## Searching among crystals that contain tungsten for a target mean nearest-neighbour distance

Among 10 crystals that contain tungsten, one is sought with a mean nearest-neighbour distance of 2.539 Å, within 0.010 Å. Since each mean nearest-neighbour distance must be calculated with HSE12s in the unnamed plane-wave code, the candidates are taken one by one. The following table gives the known mean atomic mass of every candidate.

| candidate | mean atomic mass (u) |
|---|---|
| TiWSi4 (F222) | 57 |
| NbW2Si6 (C222) | 70 |
| AlGaW2S8 (Cm) | 60 |
| WMo3N4 (P-3m1) | 66 |
| AlWS4 (C2/m) | 57 |
| Ta3WSi2 (Fmm2) | 130 |
| Zr3WSi2 (Fmm2) | 86 |
| WSi2 (I4/mmm) | 80 |
| GaWS4 (C2/m) | 64 |
| TaWMo4 (Cmmm) | 125 |

Since earlier results for crystals that contain tungsten show that a higher mean atomic mass mostly comes with a larger mean nearest-neighbour distance, the candidates are chosen with this in mind.

The first candidate is GaWS4, and its mean nearest-neighbour distance comes out as 2.321 Å. Too low. We move to a higher mean atomic mass and take WSi2, whose mean atomic mass is 80 u. The result is 2.576 Å. The result exceeds the target. The next candidate therefore has a lower mean atomic mass: NbW2Si6 (70 u), which gives 2.536 Å. With this value the target of 2.539 Å is met within the tolerance, and this crystal is taken as the one sought.